At which biaxial strain in the (100) plane does the density of TiWO4 (Pmmm) reach 7.600 g/cm³, within 0.020 g/cm³? Calculations with r2SCAN in VASP answer this. Settings other than -1.5, 0, +1.5 and +3 % are not available.

The search begins at 0 %, giving 7.501 g/cm³. Because stretching a crystal usually lowers its density, a value that is too low calls for a move to −1.5 %. That setting gives 7.614 g/cm³.

The result is within the tolerance, so the search stops here, after two runs. Between the runs, interpolation gives 7.600 g/cm³ at about −1.31 %.